The aim is to find, among 10 crystals of space group Cmmm that contain tungsten, a crystal with a density of states near the Fermi level of 0.72 states/eV per atom, accepted within 0.01 states/eV per atom. Each candidate is calculated separately with LDA, using GPAW. The crystal structures used here were relaxed beforehand with r2SCAN. The following table gives the mean atomic mass of every candidate, which is known in advance.

| candidate | mean atomic mass (u) |
|---|---|
| YWO4 | 56.12 |
| VW3 | 150.62 |
| LaWO4 | 64.46 |
| HfWO4 | 71.05 |
| LuWO4 | 70.47 |
| VWSi4 | 57.85 |
| NbW | 138.37 |
| ScWO4 | 48.80 |
| TaW4Mo3 | 150.52 |
| Ta2NbW3 | 167.72 |

For crystals of space group Cmmm that contain tungsten, earlier results indicate that the density of states near the Fermi level is mostly higher where the mean atomic mass is higher. The search uses this to decide which candidate to try. The first calculation is for VW3. Its density of states near the Fermi level comes out as 0.49 states/eV per atom. Because the value is too low, the search turns to Ta2NbW3, which has a higher mean atomic mass (167.72 u). The calculation gives 0.72 states/eV per atom. That meets the target of 0.72 states/eV per atom within the tolerance, and the search stops after two runs.